Here the question is at which pressure the mean nearest-neighbour distance of RbAgI2 (P-3m1) comes to 3.08 Å (within 0.01 Å). Calculations with PBEsol in Quantum ESPRESSO provide the answer. Runs are available at 0, 1, 2, 3 and 4 GPa and at no other settings.

A first run at 0 GPa returns 3.18 Å. The value so far is too high. Since pressure usually brings the atoms closer together, the next run moved to 2 GPa, which gave 3.11 Å. A straight line through the last two runs reaches the target at about 2.9 GPa. The nearest available setting is 3 GPa, which gives 3.08 Å. This meets the target of 3.08 Å within the tolerance, which concludes the search.

All of the runs described above are summarised in the following table, in chronological order.

| pressure (GPa) | mean nearest-neighbour distance (Å) |
|---|---|
| 0 | 3.18 |
| 2 | 3.11 |
| 3 | 3.08 |